The estimated Vickers hardness of 10 crystals that contain aluminium is calculated one candidate after another with PET-OMat-S in UPET, until one is within 0.2 GPa of 10.8 GPa.

The table below lists the formation energy of each candidate, taken from earlier calculations.

| candidate | formation energy (eV/atom) |
|---|---|
| Al2In3Sb3As2 (Imm2) | -0.171 |
| Al3Ga4As7 (R3m) | -0.396 |
| AlGa3P2N2 (Cmm2) | -0.380 |
| Al2GaInSb2As2 (Pm) | -0.218 |
| AlIn2As3 (I-4m2) | -0.301 |
| AlGa2InSb4 (Cm) | -0.124 |
| Al2GaIn3N6 (P3m1) | -0.452 |
| AlIn2SbAs2 (Cm) | -0.231 |
| AlIn3SbAs3 (R3m) | -0.202 |
| AlGaInP3 (P3m1) | -0.393 |

For crystals that contain aluminium, earlier results indicate that the estimated Vickers hardness is mostly lower when the formation energy is higher. This rule guided the next choice. For the first candidate, AlGaInP3, the result is 6.0 GPa. Because the result is too low, Al2GaIn3N6 is calculated next, as its formation energy of -0.452 eV/atom is lower. It gives 10.9 GPa. This crystal is therefore the one that was looked for.